Worked example: which of the crystals that contain manganese has the wanted shear modulus

Problem: which of 9 crystals that contain manganese has a shear modulus of 30.8 GPa, within 3.0 GPa? We calculate the shear modulus one candidate at a time, with PET-OMat-S in UPET.

The table lists the volume per atom of each candidate. These values come from earlier calculations.

| candidate | volume per atom (Å³) |
|---|---|
| MnAlFe2 (Heusler) | 11.5 |
| Mn4Co3Pt (P4/mmm) | 12.5 |
| MnNiTeSe (P3m1) | 18.8 |
| Mn2FeCo (Heusler) | 11.2 |
| Mn3Co2RuGe6 (Cmmm) | 15.0 |
| Mn3Fe3Sn2 (P4mm) | 14.1 |
| CsMnF3 (cubic perovskite) | 17.0 |
| TiMnSi2 (P2_1) | 13.4 |
| MnFeNi5Pd (Amm2) | 11.8 |

We can use a trend found in earlier results for crystals that contain manganese. In these crystals, the shear modulus is mostly lower where the volume per atom is larger. That guides our choice.

We start with MnAlFe2. The calculation gives 123.2 GPa. This is too high. So we choose a crystal with a larger volume per atom: MnNiTeSe, with 18.8 Å³. It gives 18.4 GPa. A linear estimate from the last two results suggests a volume per atom of about 17.9 Å³. Among those left, CsMnF3 is nearest, at 17.0 Å³. Its result is 28.9 GPa. That is close enough to 30.8 GPa. This crystal is our answer.